## Finding the pressure that gives Co (fcc) a target product of resistivity and mean free path

We determine the pressure at which Co (fcc) has a product of resistivity and mean free path of 4.36 ×10⁻¹⁶ Ω m². The tolerance is 0.01 ×10⁻¹⁶ Ω m². Calculations use PBE as implemented in VASP. Calculations are available only at 0, 5, 10 and 20 GPa.

The first run, at 0 GPa, gives 4.56 ×10⁻¹⁶ Ω m².
At the edge of the available range, the first setting gives a value above the target. The search is thus restricted to one side. Setting 10 GPa is tried next and yields 4.43 ×10⁻¹⁶ Ω m².
Fitting a straight line to the last two points gives roughly 15.4 GPa. The nearest setting we can use is 20 GPa. It returns 4.36 ×10⁻¹⁶ Ω m².
With this result inside the tolerance, the search stops.